I am looking for the share of Ba replaced by Ca at which the formation energy of Ba3SrNb2O9 (P-3m1) comes to -2.889 eV/atom (within 0.006 eV/atom), using PBEsol in CP2K 2026.2. I have set up calculations at 0, 33.3, 66.7 and 100 % only. Settings between these values are not possible.

My first calculation was at 100 %. The result is -2.856 eV/atom. Since the first value, taken at one end of the available settings, was too high, the remaining candidates all lie on a single side. Next comes 66.7 %, and it gives -2.893 eV/atom. With that, the target of -2.889 eV/atom is met within the tolerance, after two runs in total. From interpolation between the runs, I put the exact point for -2.889 eV/atom at about 70.3 %.